### Selecting from films that contain nitrogen by ionisation energy

The aim is to find, among 10 films that contain nitrogen, one with an ionisation energy of 5.4 eV (tolerance 0.1 eV). Candidates are calculated one by one using PBEsol in GPAW 26.7.0. Before these calculations, all geometries had been optimised using PBE. For each candidate, the band gap is already known from earlier calculations and is given here.

| candidate | crystal structure | film | band gap (eV) |
|---|---|---|---|
| Si2N2O(010) | Cmc2_1 | 8.3 Å | 2.96 |
| AlBN2(010) | Cm | 6.7 Å | 1.93 |
| ScGaN2(010) | Pmmn | 9.0 Å | 1.52 |
| AlGaAsN(11-20) | R3m | 3.6 Å | 2.02 |
| Ga2PN(11-20) | R3m | 3.6 Å | 2.27 |
| MgHfN2(110) | I-42d | 8.6 Å | 1.32 |
| Sc2GaN3(10-10) | P-3m1 | 5.5 Å | 2.01 |
| ScAlN2(110) | P4/mmm | 8.7 Å | 1.32 |
| AlInSbN3(100) | – | 10 Å, Sb at the surface | 1.83 |
| Ge2N2O(010) | Cmc2_1 | 8.8 Å | 1.60 |

For films that contain nitrogen, earlier results link a larger band gap to a higher ionisation energy in most cases, so candidates were chosen with this in mind.

MgHfN2(110) is calculated first and gives 4.0 eV. As the result falls short of the target, the next candidate has a larger band gap. AlGaAsN(11-20) (2.02 eV) yields 5.6 eV. On a linear estimate the target corresponds to a band gap of about 1.93 eV. Among those left, AlBN2(010) lies closest with 1.93 eV. Its result is 5.0 eV. To bring the value up, a candidate with a larger band gap is needed. Sc2GaN3(10-10), whose band gap is 2.01 eV, gives 5.4 eV. The search ends with this crystal, whose result is within the tolerance.